# Finding the biaxial strain in the (11-20) plane that gives Zn (hcp) the wanted Fermi velocity

This page tracks a search: what biaxial strain in the (11-20) plane brings the Fermi velocity of Zn (hcp) to 13.188 ×10⁵ m/s, to within 0.080 ×10⁵ m/s? The calculations use PBEsol in Quantum ESPRESSO 7.5. We pick the answer from 0, +1.5, +3 and +4.5 %, because those are the only settings we can run.

Starting at 0 %, we obtain 14.385 ×10⁵ m/s. We begin at the edge of the range and get a value that is too high. This leaves one direction open, so we continue with +1.5 % and obtain 14.106 ×10⁵ m/s. The last step goes the right way but not far enough, so we continue to +4.5 %. It gives 12.983 ×10⁵ m/s. We take +3 % next, as the target lies between the values at +1.5 % and +4.5 %. This run gives 13.378 ×10⁵ m/s. Our runs at +3 % and +4.5 % enclose 13.188 ×10⁵ m/s, but both miss it by more than the tolerance, and no setting lies between them. We therefore report +3 % as the closest, with 13.378 ×10⁵ m/s. A linear estimate places 13.188 ×10⁵ m/s at about +3.7 %.